# Biaxial strain in the (0001) plane and the density of Mn2Co4GeSb (R-3m)

Target: a density of 9.63 g/cm³ for Mn2Co4GeSb (R-3m), within 0.02 g/cm³. Variable: biaxial strain in the (0001) plane. Method: LDA in VASP. The calculations can be done at -3, -2, -1 and 0 % and at no other setting.

A first calculation at 0 % yields 9.51 g/cm³. Because stretching a crystal usually lowers its density and the current value is too low, the next setting to try is -1 %. This yields 9.63 g/cm³. The target was 9.63 g/cm³. This result is within the tolerance, so the search ends.